# The band gap across crystals that contain oxygen and the crystal closest to a target

Which of these 12 crystals that contain oxygen has a band gap of 2.9 eV, within 0.3 eV? We calculate the band gap one candidate at a time with GLLB-SC in GPAW 26.7.0. The crystal structures were relaxed beforehand with PBE, a different method from the one used here.

This table gives the known mean atomic mass for every candidate.

```
candidate  structure  mean atomic mass (u)
NaIO4         I4_1/a                 35.65
Bi2O3          P-3m1                 93.19
CaV2O6          C2/m                 26.44
Zn3CdO4           Cm                 46.57
CsLi3O2        P-3m1                 30.95
KBe2BO3F2        R32                 17.10
HfSi2O6         C222                 36.74
TiAl2PbO6      I-42m                 40.50
MgV2O6          C2/m                 24.69
SiGe3O8         C2/m                 31.16
AlHO2         Pmn2_1                 15.00
Hf3SiO8         C2/m                 57.63
```

For crystals that contain oxygen, earlier results point to a pattern: when the mean atomic mass is higher, the band gap is mostly smaller. We choose candidates with that in mind.

Starting with KBe2BO3F2, we get 10.9 eV. Too high, which points to a higher mean atomic mass. Hf3SiO8, at 57.63 u, gives 5.5 eV. Above the target, so a higher mean atomic mass is next: Bi2O3 with 93.19 u. Result: 2.7 eV. The search stops with this crystal, since it is the one we were looking for.